Calculations with PET-OMat-S in UPET 0.3.1 are used to find out at which share of S replaced by Se the lattice parameter c of Cd2TeS (P3m1) equals 7.3287 Å, within 0.0070 Å. Only the following settings are available for runs: 0, 33.3, 66.7 and 100 %.

We begin at 0 % and obtain 7.2847 Å.
An initial calculation at the limit of the range gave a value below the target. Only settings in one direction are therefore left, and 66.7 % follows with 7.3718 Å.
If the value changes linearly, the target lies at about 34 %. So we take 33.3 %, the nearest setting, and find 7.3299 Å.
Since this is within the tolerance, the search is finished after three runs.